To find the biaxial strain in the (100) plane at which the minimum direct gap of KLaHfTiO6 (Pmm2) comes to 2.738 eV (within 0.030 eV), I ran PBEsol calculations in GPAW 26.7.0. Keep in mind that calculations could only be done for -1.2, 0, +1.2 and +2.4 %.

I began at 0 % and got 2.497 eV. Since the value is too low and a single point gives no direction, I tried -1.2 % next, which gives 2.389 eV. Drawing a straight line through the last two points puts the target near +2.7 %. At +2.4 %, the closest setting available, the result is 2.797 eV. The runs at 0 % and +2.4 % fall on either side of the target. Going to +1.2 %, between the two, gives 2.647 eV. In the end no available setting works. The target, 2.738 eV, lies between the results of the neighbouring settings +1.2 % and +2.4 %, and both fall outside the tolerance. +2.4 % is closest, at 2.797 eV, and a straight-line estimate between the two puts the target near +1.9 %.